The question here is which biaxial strain in the (0001) plane gives KLaS2 (R-3m) a band gap of 2.665 eV, to within 0.002 eV. Calculations with PBEsol, run in VASP, are used to answer it. Within this protocol, a run can be made at each of 0, +1.5, +3 and +4.5 %, and at no setting outside this list.

A first calculation at 0 % returns 2.535 eV. The starting setting was the most extreme one available, and the value it produced was too low. It follows that the answer must lie among the settings on one side only. The next step therefore takes +3 %, with the result 2.666 eV. This is within tolerance: +3 % gives 2.666 eV, close enough to 2.665 eV. That concludes the search after two runs. An exact value of 2.665 eV would, by interpolation, lie at about +2.98 %.